## Finding one of the single layers with the wanted electron affinity

Which of 10 single layers has an electron affinity of 3.23 eV, within 0.08 eV? To answer this, we calculated the electron affinity of the candidates one at a time, with PBE+D3(BJ) in ABINIT. For each of the candidates, the band gap is available from previous calculations, as shown below.

| candidate | band gap (eV) |
|---|---|
| InSe | 1.590 |
| MgI2 | 3.638 |
| Bi2S3 | 1.150 |
| MgBr2 | 4.852 |
| MgCl2 | 6.078 |
| MgAl2S4 | 2.123 |
| SnO | 2.581 |
| CdI2O6 | 3.362 |
| CdI2 | 2.434 |
| GaGeTe | 0.902 |

Among single layers, a larger band gap has generally gone together with a smaller electron affinity in earlier results, so the search was steered accordingly.

The search opened with SnO, which gave 2.82 eV. That was lower than wanted, so the search continued with MgAl2S4, which has a smaller band gap at 2.123 eV. Its result was 3.20 eV. This is the crystal that was sought, so the search ended here after two runs.